My goal was to find, among 14 crystals of space group P4/mmm, one whose mean nearest-neighbour distance comes to 2.4598 Å within 0.0300 Å. I ran PBEsol calculations in Quantum ESPRESSO 7.5 for one candidate at a time. These are the candidates, each with its known mean atomic mass:

| candidate | mean atomic mass (u) |
|---|---|
| PtRh | 149.0 |
| SrCaW2O6 | 59.1 |
| CsK2TeH | 67.9 |
| Zn2Cd2SO3 | 54.5 |
| NbZn2Fe | 69.9 |
| Ti4Cu3Ir | 71.8 |
| Hf3VN4 | 80.3 |
| MgFeO2 | 28.0 |
| NiPt6Si | 157.2 |
| Sr3ZnFe2O6 | 44.7 |
| La6InHgC2 | 117.3 |
| VPb2BiO6 | 77.0 |
| TiRu6W | 104.8 |
| Ca2Ir2O5 | 60.5 |

Among crystals of space group P4/mmm, a higher mean atomic mass has mostly gone with a larger mean nearest-neighbour distance in earlier results. I let that steer which candidate to try. The first candidate was VPb2BiO6. Its mean nearest-neighbour distance is 2.1170 Å. Too low. Next I took La6InHgC2, whose mean atomic mass is higher (117.3 u), and got 2.7858 Å. The last two points, on a straight line, suggest a mean atomic mass of about 97.7 u. Among those left, TiRu6W is nearest with 104.8 u. It came out at 2.6851 Å. Following a straight line through the last two results, the target lies at a mean atomic mass of about 76.8 u. The nearest crystal left is Hf3VN4 (80.3 u), and its result was 2.1505 Å. I've now made four runs in total and found no crystal that fits. Given the rule I followed in choosing candidates, the results point to a mean atomic mass somewhere from 80.3 u to 104.8 u, yet no remaining candidate sits in that interval. TiRu6W came nearest, with 2.6851 Å.